## Finding the biaxial strain in the (001) plane that gives CuAu3Sn4 (C2/m) a chosen density

For CuAu3Sn4 (C2/m), we look for the biaxial strain in the (001) plane that gives a density of 10.49 g/cm³, to within 0.01 g/cm³. Each run is a PBE calculation in VASP 6.6.1. The choice is restricted to -3, -2, -1 and 0 %, since these are the only settings at which a run can be made.

We begin at 0 % and obtain 10.33 g/cm³. So far the value is too low. Physics gives a clear hint here: stretching a crystal usually lowers its density. Following that hint, we move to -1 % and obtain 10.41 g/cm³.

By a straight-line estimate from the two latest runs, we need about -2.0 %. The closest setting is -2 %, which gives 10.49 g/cm³. This result lies within the tolerance, which completes the search.